Selecting a crystal from crystals of space group R3 by its band gap

Among 10 crystals of space group R3, the workflow searches for one with a band gap of 3.6 eV within 0.2 eV. The band gap is obtained from r2SCAN calculations in VASP, one candidate at a time. The crystal structures used here were relaxed beforehand with PBEsol. The following table gives the mean atomic mass of every candidate, which is known in advance.

| candidate | mean atomic mass (u) |
|---|---|
| Li2IrReO6 | 49 |
| YGa3O6 | 39 |
| Y2AlGaO6 | 37 |
| LiTi2InO6 | 31 |
| TiMn2BiO6 | 46 |
| MnCo3Si3Pb | 65 |
| ZnPbBi2O6 | 79 |
| ScGa2InO6 | 40 |
| MgZnSn2O6 | 42 |
| Al2Ga5BiO12 | 40 |

In earlier results for crystals of space group R3, the band gap mostly falls as the mean atomic mass rises, so that a higher mean atomic mass goes with a smaller band gap. The candidates are chosen accordingly. The first calculation is for MnCo3Si3Pb. Its band gap comes out as 0.0 eV. Because the value is too low, the search turns to Y2AlGaO6, which has a lower mean atomic mass (37 u). The calculation gives 5.1 eV. The last two results, joined by a straight line, meet the target at a mean atomic mass of about 45 u. Of the remaining crystals, TiMn2BiO6 (46 u) is closest. It gives 0.0 eV. Since the value is too low, a candidate with a lower mean atomic mass is chosen next. This is YGa3O6, whose mean atomic mass is 39 u, and its result is 3.6 eV. At 3.6 eV, the value for YGa3O6 is within the tolerance. The search is complete after four runs.